**Finding a crystal with a given Debye temperature among crystals that contain calcium**

The aim is to identify, among 14 crystals that contain calcium, one with a Debye temperature of 212.7 K (within 20.0 K), calculating candidates one after another with SevenNet-l3i5 in SevenNet. Each candidate's mean atomic mass, known before the search, is shown below.

```
candidate,mean atomic mass (u)
Ca5Se4O (I4/mmm),53.2
Ca2TiNbO6 (P4/mmm),31.7
CaZn3O4 (Amm2),37.5
Ca5Te4O (I4/mmm),72.7
Na3CaYSe4 (P-43m),57.1
SrCaIr2O6 (Amm2),60.8
SrCa2As2 (P-3m1),63.5
Ca2ZrTiO6 (P4/mmm),31.5
CaMg2Bi2 (P-3m1),101.3
CaZn3O4 (P-43m),37.5
Ca2Zr2SO5 (Pmn2_1),37.5
Ca3MnO4 (P4/mmm),29.9
Ca3ZnF8 (Cmmm),28.1
SrCaZr2O6 (Imm2),40.6
```

Among crystals that contain calcium, a higher mean atomic mass has mostly gone with a lower Debye temperature in earlier results, and the choice of candidates follows this trend.

For Ca2ZrTiO6, the first candidate, the result is 655.8 K. Too high. A crystal with a higher mean atomic mass is chosen, CaMg2Bi2 (101.3 u), and gives 164.3 K. Since the value is below the target, the next choice is Ca5Te4O, whose mean atomic mass is lower at 72.7 u. The result is 228.3 K. For Ca5Te4O, the value of 228.3 K agrees with 212.7 K within the tolerance.